Task: find which of 13 crystals of space group I-4 has an effective hole mass of 1.55 mₑ, within 0.05 mₑ. The effective hole mass is calculated for one candidate at a time, with r2SCAN+D3(BJ) in the unnamed code. Band gap for each candidate, known from earlier calculations:

| candidate | band gap (eV) |
|---|---|
| NbAsS4 | 0.37 |
| Zr2SiGeO8 | 4.73 |
| HfGe5N8 | 2.00 |
| ZrHfSiGeO8 | 4.93 |
| ScAlCuAgS4 | 1.80 |
| Sr2SiGeN4 | 4.05 |
| NbSbS4 | 0.62 |
| Ca2SiGeN4 | 4.39 |
| Ba2SiGeN4 | 2.81 |
| Zn2GeSnAs4 | 0.57 |
| Cd2SiGeN4 | 1.76 |
| AlGaCu2Te4 | 1.00 |
| ScNbS4 | 2.01 |

For crystals of space group I-4, earlier results show a trend: those with a larger band gap mostly have a larger effective hole mass. The search uses this.

First candidate: ScAlCuAgS4. Its effective hole mass is 1.46 mₑ. The value falls short. A crystal with a larger band gap should help. HfGe5N8, at 2.00 eV, gives 1.13 mₑ. The result for HfGe5N8 moved away from the target, against the rule of thumb. The band gap does not decide alone. The search continues. To bring the value up, I chose Ba2SiGeN4, with a larger band gap of 2.81 eV, and it gave 1.03 mₑ. Ba2SiGeN4 went the wrong way. So the band gap is not all that counts. We go on. To bring the value up, I turned to a crystal with a larger band gap. That was Sr2SiGeN4, at 4.05 eV, which gave 1.31 mₑ. The result is below target. We move to a larger band gap and pick Zr2SiGeO8 (4.73 eV). Result: 1.55 mₑ. The target was 1.55 mₑ. This crystal meets it, so the search stops.